**Searching crystals of three elements for a target minimum direct gap**

This search covered 11 crystals of three elements and sought a minimum direct gap of 1.84 eV, within 0.20 eV. Each candidate was calculated individually with HSE06 using VASP. Structural relaxation had been performed beforehand with r2SCAN. Each candidate is listed below together with its known mean atomic mass.

```
candidate     structure  mean atomic mass (u)
AlPO4               I-4                 20.33
BaZrS3             Pnma                 64.95
ScNbO4            P-4m2                 33.64
Sr3Te2Se          P-6m2                 99.51
Ga2InSb3          I-4m2                103.26
NbRhGe     half-Heusler                 89.48
Pb3TeSe2          P-3m1                151.19
Ga4AsP3            P3m1                 55.84
Ga2PN            Pmn2_1                 46.11
Si7PbC8           F-43m                 31.24
TaAlO4            P-4m2                 45.32
```

For crystals of three elements, earlier results indicated that the minimum direct gap was mostly smaller when the mean atomic mass was higher. The choice of candidates followed this trend.

1. For ScNbO4, calculated first, the minimum direct gap came out as 3.55 eV.
2. Since the value exceeded the target, the next candidate was chosen with a higher mean atomic mass. The calculation for Ga4AsP3 (55.84 u) yielded 1.82 eV.

The target was met by Ga4AsP3, at 1.82 eV, after two runs.